# Biaxial strain in the (001) plane required for a target density of YGa5Co (P4/mmm)

Target: a density of 7.094 g/cm³ for YGa5Co (P4/mmm), within 0.020 g/cm³, set by biaxial strain in the (001) plane. Runs use PET-OMAD-S in UPET. Runs can be performed at 0, +1.5, +3 and +4.5 % and at no other setting.

A first run at +1.5 % yields 6.938 g/cm³.

So far the value is too low, and stretching a crystal usually lowers its density. This points to 0 %, which gives 7.085 g/cm³.

The target 7.094 g/cm³ is met within the tolerance, which ends the search after two runs.